# The strain along [110] under uniaxial stress at which SrLaGaO4 (I4mm) reaches a target static permittivity

We searched for the strain along [110] under uniaxial stress at which the static permittivity of SrLaGaO4 (I4mm) equals 30.82 to within 0.20. All runs used PBEsol as implemented in VASP 6.6.1. Calculations are available only at -1, 0, +1 and +2 %.

A first calculation at 0 % yielded 31.93. Since one run alone gives no direction and the value was too high, a second run followed at +2 %. It yielded 34.72. A straight line through the last two runs reaches the target at about −0.8 %. The nearest available setting is −1 %, which gave 30.90. This lies within the tolerance of the target value. No further runs are needed.